We determine, through calculations with PBEsol in the unnamed code, the biaxial strain in the (0001) plane at which the mean nearest-neighbour distance of AlGa5N6 (P3m1) equals 1.9212 Å within 0.0008 Å. Because the runs could be performed only at -1.5, -1, -0.5 and 0 %, the search for the wanted value is restricted to these settings.

Starting at 0 %, the calculation returns 1.9312 Å. The value so far was too high. Because stretching a crystal usually moves its atoms apart, the next run used -1 %, which gave 1.9211 Å. The result falls within the tolerance, which ends the search after two runs. An interpolation between the runs places an exact value of 1.9212 Å at roughly -0.990 %.